### Biaxial strain in the (111) plane as a control on the density of SrSi2 (P4_132)

At which biaxial strain in the (111) plane does the density of SrSi2 (P4_132) come to 3.65 g/cm³, within 0.01 g/cm³? Calculations with r2SCAN in VASP are used to answer this. Only the settings -4.5, -3, -1.5 and 0 % were available for the runs.

At 0 %, the first run yields 3.42 g/cm³. It is known that stretching a crystal usually lowers its density. With the current value too low, this points to −1.5 %, and the result there is 3.50 g/cm³.

Linear estimation from the last two runs gives about −4.3 %. At −4.5 %, the closest setting available, the result is 3.65 g/cm³. This is within the tolerance, and the search ends after three runs.

In the table below, the runs described so far are listed in the order in which they were carried out.

```
strain (%)	density (g/cm³)
0	3.42
-1.5	3.50
-4.5	3.65
```